There are 11 crystals of space group P2_1/m to choose from. We want one whose band gap is 3.4 eV, within 0.2 eV, and we calculate one candidate at a time with rVV10 in VASP.

The table below gives the mean atomic mass of each candidate, which is known in advance.

```
candidate  mean atomic mass (u)
SnH9C3Cl                     14
GePbSe2                     109
ZnSnO2                       54
NbMoTe4                     117
PbSeO3                       67
SnH9C3I                      21
Al2Cu                        39
GeH9C3I                      17
ReMoO6                       47
TiS3                         36
WSnTeS3                      88
```

In earlier results for crystals of space group P2_1/m, crystals with a higher mean atomic mass mostly show a smaller band gap. The choice of candidate follows this trend.

1. We start the search with SnH9C3Cl and obtain 4.3 eV.
2. We are above the target, so the next crystal should have a higher mean atomic mass. TiS3 fits, with 36 u, and gives 0.3 eV.
3. That is too low, so next we pick a crystal with a lower mean atomic mass: GeH9C3I, at 17 u. It gives 3.8 eV.
4. From the last two points, a straight line gives a mean atomic mass of about 19 u for the target. We pick SnH9C3I, whose mean atomic mass of 21 u is nearest, and obtain 3.4 eV.

This is within the tolerance of the target, so this crystal is the one we were looking for.